The mean nearest-neighbour distance of Hf3W4Si5 (Cm) is to be brought to 2.5472 Å, within 0.0008 Å, by choice of the biaxial strain in the (001) plane. Runs at several settings are calculated with PBE in SIESTA 5.4.2. Runs can be performed at the following settings only: -1.5, -0.75, 0, +0.75 and +1.5 %.

First, 0 % is tried. This gives 2.5455 Å. Because stretching a crystal usually moves its atoms apart, a value that is too low indicates on which side the next setting should lie. The setting +1.5 % was taken and yielded 2.5530 Å.

With the target between the values at 0 % and +1.5 %, +0.75 % is chosen. This yields 2.5493 Å. The target of 2.5472 Å could not be met within the tolerance. It lies between the results for 0 % and +0.75 %, two neighbouring settings, of which 0 % comes closer with 2.5455 Å. Interpolating linearly between the two results, 2.5472 Å is reached at about +0.34 %.

A complete list of the runs described above is given in the following table, in order of execution.

```
strain (%)  mean nearest-neighbour distance (Å)
0                                        2.5455
1.5                                      2.5530
0.75                                     2.5493
```